I looked for the share of Ge replaced by Sn at which Ge (diamond) has a mean nearest-neighbour distance of 2.8918 Å, allowing 0.0200 Å either way, using PBE in VASP. Only the settings 0, 25, 62.5, 75 and 100 % can be run, and no values in between.

The starting point was 25 %, where the result was 2.5654 Å. Since the value was too low and the direction was not yet known, I made a second run at 0 %, obtaining 2.4932 Å.

The direction was wrong. A run on the other side, at 75 %, gave 2.7588 Å. That moved in the right direction but fell short, so the next run was further on, at 100 %, giving 2.8809 Å. With this result the target is met within the tolerance, after four runs.